Density of TiNbSi4 (Amm2) as a function of strain along [001] under uniaxial stress

For TiNbSi4 (Amm2), the strain along [001] under uniaxial stress is varied until the density is within 0.008 g/cm³ of 4.675 g/cm³. The runs use PET-OMat-S in UPET. Only the following settings can be computed: -3, -1.5, 0, +1.5 and +3 %.

Starting at 0 %, the result is 4.757 g/cm³. The last result is too high. Given that stretching a crystal usually lowers its density, the search moves to +3 %. This setting yields 4.676 g/cm³. The value falls inside the tolerance, which ends the search.